Searching among crystals of space group P-6m2 that contain nitrogen for a given formation energy

This section searches 12 crystals of space group P-6m2 that contain nitrogen for a formation energy of -1.010 eV/atom, with a tolerance of 0.060 eV/atom. The formation energy is calculated for each candidate in turn, with r2SCAN in VASP. The following values of mean nearest-neighbour distance come from earlier calculations on the candidates.

| candidate | mean nearest-neighbour distance (Å) |
|---|---|
| La2ZrS2N2 | 2.5096 |
| HfTa5N6 | 2.2085 |
| Nb2CrN3 | 2.1550 |
| La2TiS2N2 | 2.4243 |
| Cr3W2N5 | 2.0835 |
| W5MoN6 | 2.1815 |
| Ta2WCN2 | 2.1879 |
| La2HfS2N2 | 2.4885 |
| GaIn5N6 | 2.1400 |
| Zr3WN4 | 2.2170 |
| Ta2VN3 | 2.1638 |
| Zr3HfNb4N8 | 2.2273 |

Among crystals of space group P-6m2 that contain nitrogen, a larger mean nearest-neighbour distance has mostly gone with a lower formation energy in earlier results, and the search uses this as a guide.

1. The calculation for La2TiS2N2, the first candidate, gives -1.472 eV/atom.
2. The value falls short of the target. Next is Zr3HfNb4N8, which has a smaller mean nearest-neighbour distance (2.2273 Å), and it gives -1.618 eV/atom.
3. The result for Zr3HfNb4N8 moved away from the target, against the rule of thumb, so the mean nearest-neighbour distance is not all that counts. The search continues. Since the value is too low, the search turns to a smaller mean nearest-neighbour distance, choosing Cr3W2N5 (2.0835 Å). It gives -0.349 eV/atom.
4. Joining the last two results with a straight line points to a mean nearest-neighbour distance of roughly 2.1584 Å. Of those left, Nb2CrN3, at 2.1550 Å, is nearest. It gives -0.975 eV/atom.

This crystal is the one that was looked for, so the search ends after four runs.